We search 9 crystals that contain germanium for a minimum direct gap of 0.43 eV, within 0.10 eV, calculating one candidate after another with PBEsol as implemented in GPAW with local orbitals. The geometries were taken from an earlier relaxation carried out with r2SCAN. Each candidate's mean atomic mass is known in advance, as the following table shows.

| candidate | structure | mean atomic mass (u) |
|---|---|---|
| HfSi2GeO8 | Pmmm | 36 |
| GeO2 | Pbca | 35 |
| SiGeSn2Se4S4 | C2 | 65 |
| GeBi2Te2S2 | Cm | 116 |
| Si2GeSnO8 | C2 | 31 |
| Si2GeO6 | C222 | 25 |
| Si3Ge2 | C2/m | 46 |
| ZnCu2GeS4 | I-4 | 49 |
| SiGe | wurtzite | 50 |

For crystals that contain germanium, a higher mean atomic mass has mostly gone along with a smaller minimum direct gap in earlier results. That trend guides which candidate to try.

First up is Si3Ge2, which gives 0.84 eV. That is too high, so we turn to a crystal with a higher mean atomic mass: SiGe, whose mean atomic mass is 50 u. It gives 0.47 eV. It therefore matches the target of 0.43 eV, and the search is complete.